Target mean nearest-neighbour distance: a search over crystals that contain lutetium

Calculations with MACE-MPA-0 in MACE are run on 10 crystals that contain lutetium, one after the other, until one has a mean nearest-neighbour distance of 1.74 Å within 0.01 Å.

Known values of the mean atomic mass for all candidates:

| candidate | structure | mean atomic mass (u) |
|---|---|---|
| Lu2Si2O7 | C2/m | 47.10 |
| LiLuO2 | R-3m | 53.48 |
| LaLu2AlO6 | Pmn2_1 | 61.18 |
| LuYO3 | P6_3/mmc | 62.37 |
| Ba2LuTaO6 | P4/mmm | 72.66 |
| NaLu2CuO4 | I-4m2 | 62.56 |
| LuZrHf2 | P-6m2 | 155.79 |
| LuYGa2O6 | Imm2 | 49.93 |
| CaLu2CrO6 | R-3 | 53.80 |
| Lu2Ge2O7 | Fd-3m | 55.20 |

Among crystals that contain lutetium, earlier results link a higher mean atomic mass to a larger mean nearest-neighbour distance in most cases. We use this to choose.

First candidate: LuYGa2O6. Result: 2.03 Å. To bring the value down, a crystal with a lower mean atomic mass is chosen. This is Lu2Si2O7 (47.10 u), which gives 1.74 Å. This crystal is the one that was looked for.